The aim is to find, among 8 crystals of space group R3m that contain sulfur, a crystal whose formation energy is −0.2630 eV/atom to within 0.0100 eV/atom. Each candidate is calculated in turn with revPBE+D3(BJ) using CP2K. Here are the values of mean nearest-neighbour distance for the candidates, all from earlier calculations:

| candidate | mean nearest-neighbour distance (Å) |
|---|---|
| Bi2Te2S | 2.9624 |
| Hg3Pb5Se4S4 | 2.7426 |
| As2Te2S | 2.7187 |
| CdHgSeS | 2.5658 |
| Zn2Cd3SeS4 | 2.4410 |
| Sb2Te2S | 2.8954 |
| Cd3Hg2SeS4 | 2.5492 |
| Cd5Hg3Se4S4 | 2.5835 |

For crystals of space group R3m that contain sulfur, earlier results show that the formation energy is mostly higher where the mean nearest-neighbour distance is larger, so the search follows that trend.

For the first candidate, Sb2Te2S, the calculated formation energy is −0.1883 eV/atom. Being too high, this calls for a candidate with a mean nearest-neighbour distance that is smaller. Hg3Pb5Se4S4, at 2.7426 Å, gives −0.2616 eV/atom. Since this meets the target value −0.2630 eV/atom, the search is finished.